Determination of the share of S replaced by Se at which ZnCd4S5 (Cm) attains a specified lattice parameter c

For ZnCd4S5 (Cm), the share of S replaced by Se is to be found at which the lattice parameter c equals 10.202 Å within 0.020 Å. Runs are made with PBEsol in GPAW. Runs are limited to the following settings: 0, 20, 60, 80 and 100 %.

The search is begun at 0 %, where 9.925 Å is found. At the outermost setting used in the first run, the value came out too low, which leaves only the settings on one side. Of these, 20 % is taken next and gives 10.026 Å. The last two runs, joined by a straight line, put the target at roughly 55 %. The run is made at 60 %, the nearest available setting, and gives 10.211 Å. The result agrees with the target, 10.202 Å, to within the tolerance. The search is therefore stopped.